At what share of Al replaced by Sc does the lattice parameter c of GaAlP2 (P-4m2) come to 11.1237 Å? A result within 0.0200 Å is accepted, and each run is made with PBEsol in ABINIT. Only a limited set of settings is available for the calculations, namely 0, 25, 50, 75 and 100 %.

A starting value of 11.4594 Å is obtained at 75 %. The value exceeds the target, but one run does not show which way to go. A further run at 25 % is made, and 11.0725 Å is obtained. The target is seen to lie between the results at 25 % and 75 %, so 50 %, which lies between them, is tried next. It gives 11.1940 Å. The target 11.1237 Å lies between the results for the neighbouring settings 25 % and 50 %, but neither result falls within the tolerance. The closest is obtained with 25 %, namely 11.0725 Å. A straight line between the two results reaches the target at about 36 %.